We search 12 crystals of space group Pm for a longitudinal speed of sound of 5.5 km/s, within 0.1 km/s, calculating one candidate at a time with MACE-MPA-0 in MACE.

The next table collects the volume per atom for each candidate, as found in earlier calculations.

| candidate | volume per atom (Å³) |
|---|---|
| Y2Tl2S3O | 25.1 |
| HfTiMo2N2 | 12.7 |
| Ni2PtRuSi2Ge2 | 14.2 |
| Ni2PtIrSi4 | 13.6 |
| AlIn5SbAs5 | 29.6 |
| Ni4CuAg7Sn4 | 16.9 |
| AlGaIn2O6 | 11.6 |
| Ni2Pd4Ge2Sn | 15.1 |
| ZnCd2HgTe4 | 34.9 |
| PtIr3Si3Ge | 15.0 |
| Sc4AlIn3N8 | 11.7 |
| TaNbC2 | 12.3 |

Earlier results for crystals of space group Pm show that those with a larger volume per atom mostly have a lower longitudinal speed of sound. We use this to guide the choice.

We start with TaNbC2, whose longitudinal speed of sound comes out at 6.1 km/s. Too high. A larger volume per atom should help, so we try Ni2Pd4Ge2Sn (15.1 Å³) and get 4.4 km/s. Linear estimate: a volume per atom of about 13.3 Å³. Among the remaining crystals, Ni2PtIrSi4 (13.6 Å³) comes nearest, and its result is 5.5 km/s. This is the crystal we are looking for, so the search stops here.